**Search among crystals that contain manganese for a target net spin moment per atom**

Objective: a net spin moment per atom of 0.855 μB ± 0.040 μB among 14 crystals that contain manganese. Method: LDA in GPAW 26.7.0, one candidate per run. Relaxation of the structures had been done separately with PBEsol. Earlier calculations give the following values of density of states near the Fermi level for the candidates.

```
candidate,structure,DOS within 0.2 eV of the Fermi level (states/eV per atom)
MnSn2,P4/mmm,0.815
SrMnSi,P4/nmm,0.788
KMnSe2,R3m,0.667
MnPt3,Cu3Au type,0.908
MnGaNiPt,F-43m,0.631
MnFeNiPt,P4mm,1.393
Mn3Ge,Cu3Au type,1.158
MnFe3,P2/m,1.155
MnSb,NiAs type,1.016
LaMn2Ge2,I4/mmm,0.656
Ti3Mn3InBi,Amm2,0.934
Mn3Cu5Ag2,P4/mmm,0.667
MnCd2,P4/mmm,0.832
Mn2CoGe,F-43m,0.854
```

Earlier results for crystals that contain manganese show that those with a higher density of states near the Fermi level mostly have a larger net spin moment per atom. This guides the choice of candidates.

First candidate: MnSb. Calculated net spin moment per atom: 1.304 μB. Above target. The next candidate, SrMnSi, has a lower density of states near the Fermi level of 0.788 states/eV per atom and returns 0.619 μB. The last two results, joined by a straight line, point to a density of states near the Fermi level of roughly 0.867 states/eV per atom. Next: Mn2CoGe (0.854 states/eV per atom), result 0.750 μB. Fitting a straight line to the last two results gives a density of states near the Fermi level near 0.907 states/eV per atom. MnPt3, with 0.908 states/eV per atom, is closest among those left and returns 1.032 μB. Status after four runs: no crystal found. The results and the search rule place the density of states near the Fermi level of the wanted crystal between 0.854 states/eV per atom and 0.908 states/eV per atom, and no remaining candidate has a density of states near the Fermi level there. Closest so far: Mn2CoGe, with 0.750 μB.